**The band gap of crystals that contain gallium: finding a suitable crystal**

Among 12 crystals that contain gallium, we seek one whose band gap is 0.70 eV, to within 0.09 eV. Each candidate is calculated in turn with WC, using GPAW 26.7.0.

For each candidate, the mean nearest-neighbour distance has already been calculated. The table gives these values.

\begin{tabular}{lrr}
\hline
candidate & structure & mean nearest-neighbour distance (Å) \\
\hline
GaAlAs2 & P4/mmm & 2.65 \\
AlGa4As5 & I-4 & 2.46 \\
AlGa2Sb2As & P3m1 & 2.56 \\
GaPSe2S2 & C2 & 2.16 \\
GaN & wurtzite & 1.97 \\
Al3GaSb2As2 & P-4m2 & 2.54 \\
ScGaIn2O6 & R3 & 2.05 \\
GaBO3 & R-3c & 1.51 \\
AlGa2SbP2 & P3m1 & 2.42 \\
GaIn3SbAs3 & Pm & 2.58 \\
Ga2CdSiAs4 & I-42m & 2.42 \\
Ga2TeSeS & Cc & 2.40 \\
\hline
\end{tabular}

The choice is guided by a tendency seen in earlier results for crystals that contain gallium: a larger mean nearest-neighbour distance mostly goes with a smaller band gap.

The first calculation, for GaN, yields a band gap of 1.72 eV. The result exceeds the target. We therefore turn to GaPSe2S2, whose mean nearest-neighbour distance is larger at 2.16 Å, and obtain 1.45 eV. As the result is too high, we proceed to Ga2TeSeS, whose mean nearest-neighbour distance of 2.40 Å is larger. The calculation gives 1.68 eV. The result for Ga2TeSeS has moved away from the target, contrary to the rule of thumb. Evidently the mean nearest-neighbour distance is not all that determines the outcome. The search continues. Since the value is too high, the next candidate should have a larger mean nearest-neighbour distance. We choose GaAlAs2 (2.65 Å), which gives 0.00 eV. Joining the last two results by a straight line, we expect the target at a mean nearest-neighbour distance of roughly 2.55 Å. Among the candidates left, Al3GaSb2As2 (2.54 Å) is nearest, and its result is 0.77 eV. The value is within the tolerance of the target, and this crystal is the one sought.